Maximum zone-centre phonon frequency without LO shift across crystals that contain titanium

I used SevenNet-0+D3(BJ) in SevenNet to find which of 15 crystals that contain titanium reaches a maximum zone-centre phonon frequency without LO shift of 633 cm⁻¹. The tolerance was 30 cm⁻¹, and each run covered one candidate.

This table lists the known mean atomic mass of every candidate.

```
candidate           mean atomic mass (u)
TiSiO4 (F-43m)                     23.32
Sc2TiSiO7 (Cm)                     25.26
TiO2 (I4_1/amd)                    26.62
Ti2BrN2Cl (Pmm2)                   39.85
HfTi2SiO8 (C2/m)                   35.86
HfTiPb2O6 (P4/mmm)                 73.68
TiZn2SnO6 (R3)                     39.33
TiSiO4 (P-6m2)                     23.32
ZrHfTi2Se8 (Cmm2)                  83.10
Ti2N2O (I4/mmm)                    27.95
Ti5SiN8 (F-43m)                    27.11
HfTiPb2O6 (Amm2)                   73.68
La2TiInO6 (R-3)                    53.65
Ti3InN (Pm-3m)                     54.49
HfTi2Pb3O9 (Cmmm)                  69.32
```

Earlier results for crystals that contain titanium show that those with a higher mean atomic mass mostly have a lower maximum zone-centre phonon frequency without LO shift. I used that to choose among the candidates. The first candidate is Ti5SiN8. Its maximum zone-centre phonon frequency without LO shift comes out as 812 cm⁻¹. Too high, so I picked Ti2BrN2Cl, whose mean atomic mass is higher at 39.85 u. Its result is 535 cm⁻¹. The last two results, on a straight line, reach the target at a mean atomic mass near 35.34 u. Among the candidates left, HfTi2SiO8 is nearest with 35.86 u. It comes out at 808 cm⁻¹. A straight line through the last two points suggests a mean atomic mass of about 38.42 u. So I took TiZn2SnO6, at 39.33 u, the closest remaining match. That gives 648 cm⁻¹. This is the one. The search among the crystals stops here.